At what share of Cl replaced by Br does the mean nearest-neighbour distance of Cs2AgAuCl6 (I4/mmm) reach 2.6791 Å, within 0.0070 Å? This is determined by calculations with r2SCAN in VASP. Runs may be made at 0, 33.3, 50, 83.3 and 100 %. No other settings are possible.

A first run is made at 100 %. It gives 2.7724 Å. Since the first run was made at an extreme setting and returned a value that was too high, the search can continue in one direction only. The next run used 83.3 % and gave 2.7340 Å.

From a straight line through the last two points, about 59 % is expected to meet the target. The nearest setting is 50 %, and it gives 2.6836 Å. Since this is within the tolerance, the search is closed, having taken three runs in total.